### Solution: tuning the mean nearest-neighbour distance of Ba3ZrTi2O9 (P4/mmm) through the shear strain between [100] and [001]

Question: for which shear strain between [100] and [001] is the mean nearest-neighbour distance of Ba3ZrTi2O9 (P4/mmm) equal to 2.1805 Å, within 0.0007 Å? I settle it with calculations at the PET-OMat-S level in UPET 0.3.1. The settings available to me are 0, +1.5, +3 and +4.5 %, and nothing in between.

I start at +1.5 %, which gives 2.1845 Å.

This is too high, and one run does not tell me which way to go, so I try 0 %. It gives 2.1888 Å.

The straight line through the last two runs crosses the target at about +2.9 %. I therefore calculate at +3 %, the nearest setting, which yields 2.1802 Å.

I am now within the tolerance of the target and stop after three runs.